## Tuning the density of states near the Fermi level of Nb3Ru4Mo (Pmmm) by pressure

At which pressure does the density of states near the Fermi level of Nb3Ru4Mo (Pmmm) reach 1.04 states/eV per atom, within 0.01 states/eV per atom? Calculations with LAK in VASP 6.6.1 answer this. Structure relaxation was done with r2SCAN prior to the calculations listed here. Values are available at 0, 5, 10 and 20 GPa. Other settings have no entries.

The first run, at 0 GPa, gives 0.99 states/eV per atom. The first run used a setting at one end of the range. Its result was too low. Only settings on one side are left. The next run uses 10 GPa and gives 1.04 states/eV per atom. The result is within the tolerance, so no further run is needed.